Searching crystals that contain oxygen for a given band gap

The question now is which of 13 crystals that contain oxygen has a band gap of 3.35 eV, to within 0.20 eV. I calculate the band gap with DD-PBE0 in VASP, one candidate at a time. The crystal structures had been relaxed beforehand with a different method, HSE06. The table below lists the mean atomic mass of each candidate, which is already known.

| candidate | structure | mean atomic mass (u) |
|---|---|---|
| BaSrCa2Sb2O | Imm2 | 80.7 |
| Zn2SiO4 | I-42d | 31.8 |
| Ba2HfTiO6 | P4/mmm | 59.7 |
| InAsO3 | R3m | 47.5 |
| CuScO2 | R-3m | 35.1 |
| BiFeO3 | R3c | 62.6 |
| La2O3 | P-3m1 | 65.2 |
| SrSnO3 | Imma | 50.9 |
| BaSr2CaSb2O | I4mm | 87.5 |
| Ba4ZrHfTi2O12 | I4/mmm | 55.3 |
| ZrGe2SnO6 | P4/mmm | 45.1 |
| NbAlO4 | C2/m | 30.6 |
| HfSiO4 | I4_1/amd | 45.1 |

Earlier results for crystals that contain oxygen show that those with a higher mean atomic mass mostly have a smaller band gap. I use this to guide my choice. Starting with BaSrCa2Sb2O, I get 1.42 eV. That is too low, so I turn to a crystal with a lower mean atomic mass: BiFeO3, at 62.6 u. It gives 2.06 eV. Too low, then. I move to SrSnO3, whose mean atomic mass is lower at 50.9 u, and get 4.00 eV. Drawing a straight line through the two latest points, I expect the target at a mean atomic mass of about 54.8 u. I take Ba4ZrHfTi2O12, at 55.3 u, the nearest one left, and obtain 3.40 eV. That meets the target 3.35 eV within the tolerance, so the search ends with this crystal.